The aim of this series is to determine at which strain along the line at right angles to a shortest lattice vector under uniaxial stress the electron affinity of WMoS4 (single layer) reaches 3.665 eV, within 0.005 eV. Calculations with HSE06@PBE in GPAW 26.7.0 are used to answer this. Prior to these calculations, the crystal structures had been relaxed with PBEsol. It should be noted that results can be obtained only at -0.75, 0, +0.75 and +1.5 %.

The initial run was made at 0 % and produced 3.584 eV. The result lies below the target. Since one run alone does not indicate the direction of change, a further calculation was performed at +1.5 %. It gave 3.663 eV. This value agrees with the target of 3.665 eV within the tolerance, and the search ends here.